**Screening crystals that contain magnesium for a given minimum direct gap**

Using GPAW with revPBE, we calculate the minimum direct gap of 10 crystals that contain magnesium one at a time, until one reaches 1.280 eV within 0.100 eV. For reference, we list the volume per atom of each candidate. These values come from earlier calculations.

\begin{tabular}{lrr}
\hline
candidate & structure & volume per atom (Å³) \\
\hline
MgAl2S4 & spinel & 19.559 \\
MgSe & rock salt & 21.315 \\
MgO & rock salt & 9.851 \\
MgSnSeS & R3m & 23.653 \\
MgGeSeS & R3m & 21.269 \\
MgZnO2 & R-3m & 10.107 \\
MgO & zinc blende & 12.573 \\
MgO & wurtzite & 12.493 \\
MgF2 & fluorite & 10.737 \\
MgPbSeS & R3m & 24.393 \\
\hline
\end{tabular}

The choice is guided by what earlier results show for crystals that contain magnesium. Within this group, a larger volume per atom mostly comes with a smaller minimum direct gap.

The calculation for MgF2 comes first and gives 6.821 eV. Since the value is too high, the next candidate should have a larger volume per atom. We take MgPbSeS, with 24.393 Å³, which gives 1.206 eV. This crystal is the one we were looking for, so the search ends here.